At which pressure does the lattice parameter a of PdTe2 (CdI2 type) reach 3.9989 Å, within 0.0030 Å? We answer this with PBEsol calculations in VASP 6.6.1. We can only run the calculations at 0, 1.5, 3 and 6 GPa.

First setting: 0 GPa. Result: 4.0343 Å. So far the result is too high. We know that pressure usually shortens the lattice parameters, so the next run uses 3 GPa. It gives 3.9972 Å. The result matches the target within the tolerance, so we stop here. Interpolation between the runs puts the exact value of 3.9989 Å at roughly 2.86 GPa.